The aim here is to find the biaxial strain in the (001) plane for which MgO (rock salt) has a band gap of 4.76 eV, within 0.03 eV, using PBEsol calculations in VASP 6.6.1. Runs are limited to -2.4, -1.2, 0, +1.2 and +2.4 %, and no intermediate settings are available.

We begin at -2.4 %, which gives 4.92 eV. A value that is too high at the outermost setting leaves only one direction for the search. The next run therefore used 0 %, and the value obtained was 4.65 eV. The last two results define a straight line that meets the target at about -1.0 %. At -1.2 %, the nearest setting available, the value is 4.78 eV. With this, the target of 4.76 eV is met within the tolerance, and the search stops here.